# Selecting from crystals that contain arsenic by effective hole mass

Which of 12 crystals that contain arsenic has an effective hole mass of 0.119 mₑ within 0.020 mₑ? The effective hole mass is calculated with r2SCAN in the unnamed code, one candidate at a time. The band gap of each candidate, known from earlier calculations, is listed below.

```
candidate             band gap (eV)
ZnAl4As4Se (R3m)               1.84
Al3AgAs2Te2 (P-4m2)            1.19
Al3AsP2 (P3m1)                 1.71
Al3InSbAs3 (Cm)                1.20
Al2CuAsS2 (I-4m2)              1.31
AlGaSbAs (Cm)                  0.67
Ga6Sb4AsP (Cm)                 0.44
Mg2Sb3AsO12 (Cmm2)             1.85
Al3In2AsP4 (R3m)               1.70
Al6As5P (Cm)                   1.80
Ga2In4As3P3 (P3m1)             0.40
MgSnAsP (I2_12_12_1)           1.37
```

Previous results for crystals that contain arsenic link a larger band gap mostly to a larger effective hole mass, and the choice is based on this.

Al3AsP2 comes first and gives 0.335 mₑ. This is too high, so a crystal with a smaller band gap follows: MgSnAsP (1.37 eV), which gives 0.269 mₑ. From the last two results, a straight line suggests a band gap of about 0.60 eV. AlGaSbAs, with 0.67 eV, is nearest among the rest and gives 0.132 mₑ. This crystal matches the target of 0.119 mₑ within tolerance and is the one sought, found after three runs.